Which of 16 crystals that contain gallium has a band gap of 0.78 eV, within a tolerance of 0.10 eV? To answer this, the band gap is computed for each candidate in turn with LDA in Quantum ESPRESSO 7.5. The crystal structures used in these calculations had previously been relaxed with PBEsol.

The candidates and their known values of the mean atomic mass are presented in the following table.

| candidate | structure | mean atomic mass (u) |
|---|---|---|
| K2NaGaCl6 | Fm-3m | 38.4 |
| Ga3In2Sb5 | R3m | 104.8 |
| Al2Ga3InN6 | P3m1 | 38.5 |
| GaAlN2 | Pmn2_1 | 31.2 |
| GaIn2As2P | Imm2 | 80.0 |
| Al4GaP5 | R3m | 33.3 |
| AlGa2N3 | P-3m1 | 34.7 |
| AlGa3As2N2 | P-4m2 | 51.8 |
| Y2GaInSe6 | P-6m2 | 83.6 |
| Li3Al2GaO6 | C2/m | 20.0 |
| GaInCu2S4 | I-4 | 55.0 |
| GaAl3N4 | P-43m | 25.8 |
| Ga2In2SbAs2P | Pm | 84.0 |
| GaAlN2 | P3m1 | 31.2 |
| AlGaIn2Se6 | P-6m2 | 80.0 |
| Sr2NbGaO6 | P4/mmm | 43.4 |

The choice of candidates rests on earlier findings for crystals that contain gallium, according to which their mean atomic masses and band gaps mostly vary in opposite directions.

1. The search begins with GaAlN2 (Pmn2_1), for which the calculation gives 2.95 eV.
2. As the result is too high, GaInCu2S4 is chosen next, its mean atomic mass of 55.0 u being higher. It produces 0.29 eV.
3. Joining the last two results by a straight line indicates a mean atomic mass of roughly 50.6 u for the target. The nearest remaining candidate is AlGa3As2N2 (51.8 u), which gives 0.00 eV.
4. Against the expectation from the rule of thumb, AlGa3As2N2 gives a value further from the target. The mean atomic mass is therefore not the sole factor, and the search proceeds. Since the value falls short of the target, the search turns to a crystal with a lower mean atomic mass, namely Al2Ga3InN6 (38.5 u). The result is 0.90 eV.
5. The value lies above the target. The next candidate is therefore Sr2NbGaO6, with a higher mean atomic mass of 43.4 u, and its calculation yields 0.76 eV.

The value lies within the tolerance of the target, and the crystal sought has been identified after five runs.